At which biaxial strain in the (010) plane does the mean nearest-neighbour distance of YGa4InN6 (Cm) come to 2.0200 Å? The answer is found by calculations with PBE in VASP 6.6.1. A deviation of up to 0.0010 Å is accepted. Calculations are restricted to the settings 0, +1.2, +2.4 and +3.6 %.

The search starts at 0 %. The result is 2.0111 Å. The current value is too low. It is known that stretching a crystal usually moves its atoms apart. The search therefore moves to +2.4 %, which gives 2.0277 Å. The linear estimate through the two latest points is +1.3 %. Rounded to an available setting, this is +1.2 %. The calculation there gives 2.0199 Å. The result matches the target of 2.0200 Å within the tolerance. No further runs are needed.